This search looks for the share of Nb replaced by W at which the transverse speed of sound of Nb (bcc) comes to 2.433 km/s, within 0.020 km/s. Each run uses PET-OMAD-S in UPET. Only the values 0, 25, 50, 75 and 100 % can be sampled in the calculations.

At 25 %, the first run gives 1.747 km/s. Too low so far. To find the direction, a second run is made at 0 %, giving 1.589 km/s. The last step went the wrong way. The next run is at 50 %, on the other side, and gives 2.125 km/s. A linear estimate from the last two runs puts the target near 79 %. The closest setting is 75 %. It gives 2.432 km/s. This result lies close enough to the target of 2.433 km/s. The search stops after four runs.

The runs are collected in the table that follows, in the order they were carried out.

```
share replaced (%)  transverse speed of sound (km/s)
25                                             1.747
0                                              1.589
50                                             2.125
75                                             2.432
```